The goal is a mean nearest-neighbour distance of 2.54 Å for SiGe4Sn3 (P-43m), within 0.03 Å. We vary the share of Ge replaced by C and calculate with PET-OMat-S in UPET. Calculations are available only at 0, 25, 50, 75 and 100 %.

We start at 50 %. This gives 2.18 Å. The value lies below the target. A second run, at 100 %, gives 2.03 Å and shows the direction. Wrong direction. The next setting, 25 %, lies on the other side and gives 2.28 Å. This moves toward the target but falls short. At 0 %, further on, the result is 2.56 Å. This is within the tolerance of the target, so the search stops.